## TiSi2 (Fddd): density as a function of biaxial strain in the (001) plane

This entry seeks the biaxial strain in the (001) plane at which TiSi2 (Fddd) has a density of 4.065 g/cm³. A deviation of 0.004 g/cm³ is accepted. The runs use SevenNet-l3i5 in SevenNet. Only the settings 0, +0.5, +1 and +1.5 % are available for runs.

The search starts at +1 %. The value there is 4.005 g/cm³. The result up to now is too low. The relevant fact is that stretching a crystal usually lowers its density. This points toward 0 %. At 0 % the value is 4.063 g/cm³. This is close enough to the target. No further runs are needed.